**Search for the share of Co replaced by Ni that gives AlCo (CsCl type) the wanted mean nearest-neighbour distance**

For AlCo (CsCl type), the share of Co replaced by Ni was sought at which the calculated mean nearest-neighbour distance equals 2.4758 Å within 0.0008 Å. All runs used MEAM in LAMMPS. Only the settings 0, 25, 50, 75 and 100 % were accessible in the calculations.

At 100 %, the initial value is 2.4916 Å.

The first run was made at one end of the available range, and its result was too high. Only settings on one side of it therefore remain, and the next run uses 50 %, which gives 2.4852 Å.

Still short of the target, the search continues further on at 0 %, where the result is 2.4760 Å.

Since this is within the tolerance, no further runs are needed, and the search is complete after three runs.

The table below collects every run from the preceding text, in the order of execution.

<table>
<tr><th>share replaced (%)</th><th>mean nearest-neighbour distance (Å)</th></tr>
<tr><td>100</td><td>2.4916</td></tr>
<tr><td>50</td><td>2.4852</td></tr>
<tr><td>0</td><td>2.4760</td></tr>
</table>